At which strain along [1-100] under uniaxial stress does the volume per atom of TaVN2 (P-6) reach 10.17 Å³, within 0.01 Å³? Calculations with PET-OMAD-S in UPET 0.3.1 answer this. Runs can only be done at -0.75, 0, +0.75 and +1.5 %. Nothing in between is available.

The search begins at 0 %, with a result of 10.14 Å³. So far the result is too low. It is known that stretching a crystal usually gives it more volume. This points to +1.5 % as the next setting, and it gives 10.21 Å³. Joining the last two results by a straight line gives about +0.64 % for the target. At +0.75 %, the nearest setting, the result is 10.17 Å³. That is close enough to the target of 10.17 Å³, so the search stops here after three runs.